This entry determines, by calculations with PBE in VASP, the biaxial strain in the (100) plane that brings the volume per atom of TiNbO4 (Pca2_1) to 11.523 Å³ within 0.020 Å³. Results can be obtained at -3.6, -2.4, -1.2 and 0 % and at no other setting.

At -3.6 %, the starting point, the result is 11.397 Å³. The last value was too low, and stretching a crystal usually gives it more volume. Accordingly, -1.2 % is tried next and yields 11.649 Å³. The straight line through the two most recent results meets the target at about -2.4 %. The nearest possible setting is -2.4 %, and it gives 11.527 Å³. This falls within the tolerance of the target, so the search ends.